The aim is to find which of 11 crystals that contain sulfur has a density of 2.5 g/cm³, within 0.2 g/cm³. The density is calculated with PBE in GPAW 26.7.0, one candidate at a time.

The following table gives the known mean atomic mass of every candidate.

```
candidate	structure	mean atomic mass (u)
Zn6SeS5	P3m1	53
HgS2	Pa-3	88
ZnPbS2	P3m1	84
Cd3Te2S	I4/mmm	104
Li2GeS3	Cc	30
Pt3Pb2TeS	R3m	166
Ni2Pd2Te2SeS	P3m1	87
Sn8Se5S3	C2/m	90
MgZn2SeS2	P3m1	50
GaIn4CuS8	F-43m	61
Ni3SnPbS2	R-3m	81
```

For crystals that contain sulfur, earlier results show a general trend: where the mean atomic mass is higher, the density is mostly higher. This trend guides the choice.

For the first candidate, Ni3SnPbS2, the calculated density is 7.7 g/cm³. The result lies above the target, so the search turns to Li2GeS3, whose mean atomic mass of 30 u is lower. Its calculated value is 2.4 g/cm³. That result is within the tolerance, so this is the crystal that was sought.